### Reaching a target lattice parameter a in AlP (NiAs type) by varying the share of Al replaced by In

Goal: a lattice parameter a of 3.610 Å for AlP (NiAs type), within 0.010 Å, by choosing the share of Al replaced by In. Method: PBEsol, run in VASP. Runs are available only at 0, 12.5, 62.5, 75 and 100 %.

At 0 %, the first run yields 3.572 Å. The first run used an extreme setting. Its value is too low. Only settings on one side remain. The next run uses 62.5 %. It gives 3.728 Å.

The last two runs define a straight line. That line hits the target at roughly 15 %. The run at 12.5 %, the nearest setting, gives 3.607 Å. The result is close enough to 3.610 Å. The search is complete after three runs.